The question was which pressure brings the mean nearest-neighbour distance of SrCaTiSnO6 (Pmmm) to 2.0989 Å, give or take 0.0020 Å. I answered it with PBEsol runs in GPAW. The calculations can only be done at 0, 2.5, 5, 7.5 and 10 GPa, so those are the values to pick from.

The starting point was 0 GPa, which gave 2.1177 Å. We are too high at this point. It is known that pressure usually brings the atoms closer together. That points to 5 GPa, which gives 2.0987 Å. This lies within the tolerance of the target. The search took two runs. Between the runs, an interpolation puts exactly 2.0989 Å near 4.95 GPa.